The aim is to find the biaxial strain in the (0001) plane at which the mean nearest-neighbour distance of ScAlGa2O6 (R3) reaches 1.926 Å, to within 0.001 Å. This is determined from calculations with CHGNet 0.3.0 in the chgnet package. Calculations are available only at -3, -2, -1 and 0 %.

A first run at 0 % yields 1.935 Å.

At this stage the result is too high. It is known that stretching a crystal usually moves its atoms apart, so the search moved to -1 %, which gave 1.926 Å. The result is within the tolerance, and no further runs are needed.